**Picking, from crystals that contain yttrium, a crystal with a chosen maximum zone-centre phonon frequency without LO shift**

Problem: which of 12 crystals that contain yttrium has a maximum zone-centre phonon frequency without LO shift of 299.0 cm⁻¹, within 10.0 cm⁻¹? The maximum zone-centre phonon frequency without LO shift is calculated for one candidate at a time with HSE06 in the unnamed plane-wave code.

Earlier calculations give the following values of bulk modulus for the candidates.

| candidate | bulk modulus (GPa) |
|---|---|
| Y3ZnN (Pm-3m) | 85.5 |
| YAlCO (P6_3mc) | 165.0 |
| Y3MgO (Pm-3m) | 73.3 |
| Y3Mg2Zn (P-3m1) | 47.9 |
| Y3ScO (Pm-3m) | 66.0 |
| Y3CdN (Pm-3m) | 87.3 |
| Y3AlO (Pm-3m) | 88.3 |
| Y3Zn2Au (P4/mmm) | 69.3 |
| YInCO (P6_3mc) | 138.4 |
| Y2O3 (P-3m1) | 151.4 |
| Y2TaAs3O (Immm) | 110.1 |
| Y2S3 (P-3m1) | 71.7 |

Among crystals that contain yttrium, earlier results show that the maximum zone-centre phonon frequency without LO shift is mostly higher where the bulk modulus is higher. This rule guides the search.

We begin with Y3CdN and obtain 343.1 cm⁻¹.

To bring the result down, the search picks a crystal with a lower bulk modulus: Y3MgO (73.3 GPa). It gives 349.9 cm⁻¹.

Contrary to expectation, Y3MgO takes us further from the target, a sign that bulk modulus is not all that counts. We continue searching. To bring the value down, Y3ScO is calculated (bulk modulus 66.0 GPa, lower): 295.5 cm⁻¹.

With this crystal the search ends after three runs.